Required biaxial strain in the (001) plane for a target mean nearest-neighbour distance in Ga2InSb3 (Imm2)

Task: find the biaxial strain in the (001) plane at which the mean nearest-neighbour distance of Ga2InSb3 (Imm2) reaches 2.7088 Å, within 0.0020 Å. Calculations use PBE+D3(BJ) in CP2K. Runs are possible at -2, -1, 0, +1 and +2 % only.

We begin at 0 % and get 2.6898 Å. The last result was too low. The next step follows because stretching a crystal usually moves its atoms apart. It is +2 %, which gives 2.7077 Å. That meets the target of 2.7088 Å within the tolerance. No further runs are needed.